Out of 8 crystals of space group P4/mmm, I looked for one with a Young's modulus of 80 GPa, within 10 GPa. Each candidate was calculated in turn using PET-OMAD-S+D3(BJ) in UPET 0.3.1.

Earlier calculations give the volume per atom for every candidate, as shown in the following table.

```json
[
  {"candidate": "SrCaPBr", "volume per atom (Å³)": 26.029},
  {"candidate": "Sr2SeS", "volume per atom (Å³)": 27.100},
  {"candidate": "ScAlN2", "volume per atom (Å³)": 9.669},
  {"candidate": "SrCaAsBr", "volume per atom (Å³)": 27.041},
  {"candidate": "CsRbSn2Cl6", "volume per atom (Å³)": 32.113},
  {"candidate": "NaLiCl2", "volume per atom (Å³)": 18.443},
  {"candidate": "Rb2GeSnBr6", "volume per atom (Å³)": 33.590},
  {"candidate": "ScInN2", "volume per atom (Å³)": 11.632}
]
```

The choice of candidates was guided by earlier results for crystals of space group P4/mmm, in which a larger volume per atom is mostly accompanied by a lower Young's modulus.

The calculation for ScAlN2, the first candidate, gives 450 GPa. As this is too high, a crystal with a larger volume per atom was needed, and CsRbSn2Cl6, at 32.113 Å³, gives 28 GPa. Based on a straight line through the last two results, the volume per atom needed is about 29.347 Å³. The closest remaining candidate is Sr2SeS (27.100 Å³), giving 79 GPa. As this falls within the tolerance, this crystal is the one sought, and no further crystals were examined.